## Search among crystals of three elements for a given effective electron mass

Sought among 11 crystals of three elements: an effective electron mass of 0.517 mₑ, within 0.020 mₑ. Candidates are calculated one at a time with LDA in Quantum ESPRESSO 7.5. Before these calculations, all structures were relaxed with PBE+D3(BJ).

Earlier calculations give the minimum direct gap of each candidate:

| candidate | minimum direct gap (eV) |
|---|---|
| HfSnS4 (P-3m1) | 1.46 |
| LiIO4 (I4_1/a) | 1.59 |
| AlInO3 (R3m) | 0.63 |
| ZrPtS4 (P2/m) | 0.70 |
| ScTaCl8 (P2) | 2.07 |
| MgB2Br8 (P-3m1) | 2.05 |
| Mo4Te3Se5 (P3m1) | 0.91 |
| LiAuI4 (P2_1/c) | 0.54 |
| HfBrN (R-3m) | 2.35 |
| ScAlO3 (R3m) | 3.03 |
| MoTeSe (P6_3mc) | 1.29 |

For crystals of three elements, earlier results link a larger minimum direct gap mostly to a larger effective electron mass. The choice of candidates follows this.

For HfBrN, the first candidate, effective electron mass is 0.973 mₑ. Above the target, so a smaller minimum direct gap is tried next. MgB2Br8, at 2.05 eV, gives 0.587 mₑ. The result is too high, which points to a smaller minimum direct gap. The next candidate is therefore LiIO4, with a minimum direct gap of 1.59 eV, and it gives 0.449 mₑ. After three runs, the search stops without a result. Its rule and the values found so far call for a minimum direct gap between 1.59 eV and 2.05 eV, and no candidate left to try lies in that range. The closest value, 0.449 mₑ, belongs to LiIO4.